# Matching a target band gap within crystals that contain arsenic

Using optB88-vdW in VASP 6.6.1, candidates among 13 crystals that contain arsenic are calculated one by one until one has a band gap within 0.1 eV of 1.1 eV. All structures come from an earlier relaxation with PBE, a different method. The mean atomic mass of each candidate is already known:

\begin{tabular}{lrr}
\hline
candidate & structure & mean atomic mass (u) \\
\hline
TiSnAs2Te2 & Imm2 & 95 \\
TaVAsP & Imm2 & 84 \\
Al2Ga2SbAs3 & Cmm2 & 67 \\
In3AsP2 & I-4m2 & 80 \\
Si4GeSnAs8 & Pm & 65 \\
NbAsO4 & Pnna & 39 \\
BeGeAsP & Pm & 47 \\
TaAsO4 & Cmmm & 53 \\
In2AsO5 & P-1 & 48 \\
Al2Ga3InAs6 & C2 & 69 \\
Al3GaInAs5 & R3m & 64 \\
Al7Sb3As4 & R3m & 61 \\
NiOs3Sb3As5 & Pm & 114 \\
\hline
\end{tabular}

Earlier results for crystals that contain arsenic show that those with a higher mean atomic mass mostly have a smaller band gap. This guides the choice of the next candidate.

For TaVAsP, the first candidate, the calculation gives 0.0 eV.

Since the value is too low, the search moves to a lower mean atomic mass. The choice is TaAsO4 (53 u), which gives 1.1 eV.

That matches the target of 1.1 eV, and the search stops after two runs.